Selecting one of the crystals that contain bromine by its transverse speed of sound

The search looks among 13 crystals that contain bromine for one with a transverse speed of sound of 2.069 km/s, within 0.030 km/s. Each candidate is calculated in turn with PBEsol in Quantum ESPRESSO 7.5.

The table below gives the known mean atomic mass of every candidate.

| candidate | mean atomic mass (u) |
|---|---|
| CuBr (wurtzite) | 71.7 |
| LiAg3Br4 (Pm-3m) | 81.3 |
| Sr2H2BrCl (P4mm) | 48.8 |
| Cu2HgBr4 (I-42m) | 92.5 |
| Na4I3Br (Pm-3m) | 69.1 |
| CsLi3Br4 (Pm-3m) | 59.2 |
| KBrO3 (R3m) | 33.4 |
| RbBr (CsCl type) | 82.7 |
| Li4IBr3 (Pm-3m) | 49.3 |
| Cs3BrCl2 (P-3m1) | 91.6 |
| In2IBr (C2/m) | 109.1 |
| PbBrF (P4/nmm) | 102.0 |
| LiBr (wurtzite) | 43.4 |

Earlier results for crystals that contain bromine suggest a rule. A higher mean atomic mass mostly comes with a lower transverse speed of sound. Candidates were chosen with this in mind.

The search begins with LiAg3Br4, which gives 1.406 km/s. The value is too low. The search moves to a lower mean atomic mass. KBrO3, with 33.4 u, gives 2.069 km/s. This crystal is the one sought. The search needed two runs in total.